### Finding the pressure that gives Sr3SiS (P3m1) a chosen minimum direct gap

What pressure gives Sr3SiS (P3m1) a minimum direct gap of 0.59 eV, within 0.01 eV? WC calculations in SIESTA provide the answer. The structures were relaxed beforehand with PBEsol. Calculations are available only at 0, 1, 2 and 4 GPa.

Starting at 0 GPa, the value is 0.69 eV.
At the first setting, which lies at one end of those available, the value is too high. It follows that the next candidate is 1 GPa. This run gives 0.59 eV.
This is within the tolerance, so the search ends after two runs.